The task is to find which of 11 crystals of space group P3m1 has a band gap of 2.783 eV, within 0.100 eV. The band gap is calculated for one candidate at a time with WC in ABINIT.

We start from the mean nearest-neighbour distance of the candidates, taken from earlier calculations and collected in the table below.

<table>
<tr><th>candidate</th><th>mean nearest-neighbour distance (Å)</th></tr>
<tr><td>GaBN2</td><td>1.6533</td></tr>
<tr><td>AlAgS2</td><td>2.4015</td></tr>
<tr><td>Si5Sn</td><td>2.3826</td></tr>
<tr><td>Si5Ge</td><td>2.3569</td></tr>
<tr><td>AlGa2SbAs2</td><td>2.4863</td></tr>
<tr><td>AlInP2</td><td>2.4125</td></tr>
<tr><td>AlGa2As2P</td><td>2.4072</td></tr>
<tr><td>LiInTe2</td><td>2.8001</td></tr>
<tr><td>CdZnS2</td><td>2.3721</td></tr>
<tr><td>Al2SbAs</td><td>2.5181</td></tr>
<tr><td>InBN2</td><td>1.7049</td></tr>
</table>

The search is guided by a trend seen in earlier results for crystals of space group P3m1. Those with a larger mean nearest-neighbour distance mostly have a smaller band gap.

We start with Si5Ge, which gives 0.442 eV. The result is below the target. We move to a crystal with a smaller mean nearest-neighbour distance, GaBN2 at 1.6533 Å, and obtain 3.314 eV. Fitting a straight line to the last two results places the target at a mean nearest-neighbour distance of about 1.7834 Å. InBN2, at 1.7049 Å, is the closest of those left, and its result is 0.817 eV. The search ends here without a match. Judging from the results so far and the rule that guided the search, the crystal we want should have a mean nearest-neighbour distance between 1.6533 Å and 1.7049 Å, but none of the untried candidates falls in that range. The closest result was that of GaBN2, at 3.314 eV.